For TiSi2C3 (P3m1), the biaxial strain in the (0001) plane is sought that yields a density of 3.48 g/cm³, with a tolerance of 0.01 g/cm³. Answers are obtained from PET-OMat-S calculations carried out with UPET. The available runs are restricted to settings of -1.5, -0.75, 0, +0.75 and +1.5 %.

We begin at 0 %, which gives 3.39 g/cm³.

The value obtained so far is too low. Since stretching a crystal usually lowers its density, the next run used -1.5 %, which gave 3.47 g/cm³.

The result agrees with the target of 3.48 g/cm³ within the tolerance, which concludes the search.